Which biaxial strain in the (001) plane gives AlB3As4 (P-43m) a density of 4.86 g/cm³, to within 0.01 g/cm³? This is determined by calculations with MACE-MPA-0 in MACE 0.3.16. Calculations are limited to -4.5, -3, -1.5 and 0 %.

Starting at 0 % gives 4.67 g/cm³. Value too low. The correction follows from the fact that stretching a crystal usually lowers its density, so -1.5 % is run next and gives 4.73 g/cm³.

From the last two runs, a linear estimate gives roughly -4.7 %. The closest setting that can be used is -4.5 %. It yields 4.86 g/cm³. This matches the target within tolerance. Three runs in total.

All runs described above are listed below in the order in which they were made.

| strain (%) | density (g/cm³) |
|---|---|
| 0 | 4.67 |
| -1.5 | 4.73 |
| -4.5 | 4.86 |